## Which biaxial strain in the (0001) plane gives V2CO (R-3m) the desired density of states near the Fermi level

We seek the biaxial strain in the (0001) plane that brings the density of states near the Fermi level of V2CO (R-3m) to 0.500 states/eV per atom. The tolerance is 0.005 states/eV per atom. Calculations use LAK in VASP. All geometries had been optimized with PBEsol before this work. Calculations are available only at -4.5, -3, -1.5 and 0 %.

At 0 %, the result is 0.462 states/eV per atom. The search began at an end of the available settings. That result falls short of the target. The next candidate is −1.5 %, on the only side left. It yields 0.469 states/eV per atom. This moves toward the target but falls short. At −3 %, further on, the result is 0.499 states/eV per atom. The result lies within the tolerance. The search ends after three runs.